The aim is to find, among 11 crystals of four elements, one with a formation energy of −2.494 eV/atom, within 0.100 eV/atom. Candidates are calculated one by one with PBE in VASP.

Earlier calculations give the mean nearest-neighbour distance of each candidate:

| candidate | structure | mean nearest-neighbour distance (Å) |
|---|---|---|
| MnFeCo2Ni4 | P-4m2 | 2.4936 |
| AlGa4In3O12 | R3 | 1.9804 |
| ZrHf2Pb3O9 | P4/mmm | 2.2500 |
| AlIn2BiP2 | P3m1 | 2.5533 |
| Hf2TiVSi4 | Pmm2 | 2.6311 |
| K4ZnAsP | R3m | 2.8899 |
| Cs2BiPO4 | C2 | 2.1574 |
| Sr3Zr2NbO9 | P4/mmm | 2.2278 |
| Li2NbSbO6 | R3 | 1.9771 |
| Ba2ScNbO6 | P4/mmm | 2.1895 |
| Pb4TeSeS2 | P2/m | 3.0505 |

Earlier results for crystals of four elements show that those with a larger mean nearest-neighbour distance mostly have a higher formation energy. This guides the choice. Run 1 is K4ZnAsP. Its formation energy is −0.435 eV/atom. Too high. The next choice is ZrHf2Pb3O9, whose mean nearest-neighbour distance is smaller at 2.2500 Å. It yields −2.525 eV/atom. This crystal meets the criterion, so no further candidates are checked.